### Which of the crystals that contain oxygen has the required volume per atom

In this exercise, the volume per atom of 11 crystals that contain oxygen is calculated candidate by candidate with PBE in ABINIT 10.8.3, until one is found at 27.7 Å³ within 0.3 Å³.

For all candidates, the mean atomic mass is known in advance. The values are as follows.

| candidate | structure | mean atomic mass (u) |
|---|---|---|
| SrMoO3 | cubic perovskite | 46.3 |
| Sr3SnO | Pm-3m | 79.5 |
| MgO | WC type | 20.2 |
| TiO | P4/mmm | 31.9 |
| SrO | rock salt | 51.8 |
| LiO | P4/mmm | 11.5 |
| TiO2 | P4_2/mnm | 26.6 |
| ZnO | wurtzite | 40.7 |
| SnO2 | rutile | 50.2 |
| NiO | rock salt | 37.3 |
| MgO | rock salt | 20.2 |

Since earlier results for crystals that contain oxygen show that a higher mean atomic mass mostly accompanies a larger volume per atom, we let the mean atomic mass guide the choice.

1. Starting with TiO, we obtain 16.7 Å³.
2. The value lies below the target, which points to a crystal with a higher mean atomic mass. For Sr3SnO, with 79.5 u, the result is 27.6 Å³.

This meets the requirement, and the search is complete after two runs.